The volume per atom of 11 crystals of space group R3m is to be calculated with r2SCAN in the unnamed code, one candidate at a time, until one meets 11.055 Å³ within 0.900 Å³.

For each candidate, the mean atomic mass is already available, as shown in the following table.

| candidate | mean atomic mass (u) |
|---|---|
| In5AsP3N | 76 |
| Cd3HgTe3S | 119 |
| ZrHf2SiO8 | 50 |
| Hf2PC | 100 |
| Cd5Se4S | 91 |
| CsGeI3 | 117 |
| ZnAlPS | 39 |
| Ti2CN | 30 |
| TiZnCS | 39 |
| AlB4As2P3 | 31 |
| ZnCdSeS | 72 |

Previous results for crystals of space group R3m suggest that their volume per atom mostly rises with the mean atomic mass, being larger where the mean atomic mass is higher. This relation guided which candidates were tried.

We begin with ZrHf2SiO8, which gives 10.125 Å³. To raise the result, we choose a crystal with a higher mean atomic mass, In5AsP3N at 76 u, which gives 24.145 Å³. The value exceeds the target, so the next candidate has a lower mean atomic mass. This is ZnCdSeS, with 72 u, and it gives 23.970 Å³. After three runs, no untried candidate remains with a mean atomic mass between 50 u and 72 u, which is the interval where the results and the guiding rule place the wanted crystal. Of the crystals computed, ZrHf2SiO8 came closest, with 10.125 Å³.